### MgAlHC (P4/mmm): setting uniaxial stress by strain along [110] under uniaxial stress

At which strain along [110] under uniaxial stress does MgAlHC (P4/mmm) reach a uniaxial stress of -1.1 GPa, within 0.2 GPa? Runs with PBE+D3 in GPAW answer this. Runs are possible only at -1.5, -0.75, +0.75 and +1.5 %.

Starting at -1.5 %: -2.4 GPa.

Current result: too low. Because more stretching needs more tensile stress, +0.75 % is the setting to try next. The run gives 1.1 GPa.

Straight-line estimate: -0.66 %. Next run at -0.75 %, the nearest available, returns -1.2 GPa.

Close enough to the target of -1.1 GPa. Search finished.